Strain along [1-100] under uniaxial stress and the transverse strain of ZnSiO3 (R-3)

Calculations with rigid-ion Morse in LAMMPS show at which strain along [1-100] under uniaxial stress the transverse strain of ZnSiO3 (R-3) comes to -0.460 %, within 0.050 %. Only the settings -1.5, -0.75, +0.75 and +1.5 % are available for runs.

A first run at -1.5 % gives 0.515 %.
The current result is too high. Because a crystal that is stretched in one direction usually shrinks across it, the search turned to -0.75 %, which gave 0.249 %.
The last two runs define a straight line. It meets the target near +1.25 %. The nearest setting we can use is +1.5 %, which gives -0.442 %.
This matches the target within the tolerance, so the search ends after three runs.